Locating the biaxial strain in the (001) plane at which ZrHfGe2O8 (I-4) attains a given band gap

We sought the biaxial strain in the (001) plane at which the band gap of ZrHfGe2O8 (I-4) reaches 3.80 eV to within 0.01 eV, using PBEsol calculations in Quantum ESPRESSO 7.5. Prior to these calculations, all structures were relaxed with PBE. Runs are available at -0.8, 0, +0.8 and +1.6 % and at no other settings.

The first calculation, at -0.8 %, gave 3.88 eV. An extreme setting was used for the first run, and its value exceeded the target. The remaining candidates therefore all lay to one side of it. Moving to +0.8 % gave 3.71 eV.

The last two results, joined by a straight line, point to about -0.05 %. A calculation at the nearest available setting, 0 %, gave 3.80 eV. The result is within the tolerance, and no further runs were needed. In total the search took three runs.